# Adjusting the biaxial strain in the (100) plane to reach a target volume per atom in Mg2AlCuSe4 (I-42m)

Here we search for the biaxial strain in the (100) plane that gives Mg2AlCuSe4 (I-42m) a volume per atom of 23.91 Å³, to within 0.04 Å³. The calculations are done with PBEsol, using GPAW 26.7.0. Before we look for an answer, keep in mind that calculations can only be run at a fixed set of settings, namely -3, -1.5, 0, +1.5 and +3 %.

The first run, at 0 %, gives 23.69 Å³.

Let us use what we know from physics. The current value is too low, and stretching a crystal usually gives it more volume. That points us toward +1.5 %, and the calculation gives 23.89 Å³.

That result lies within the tolerance, and we can stop here. The search took two runs.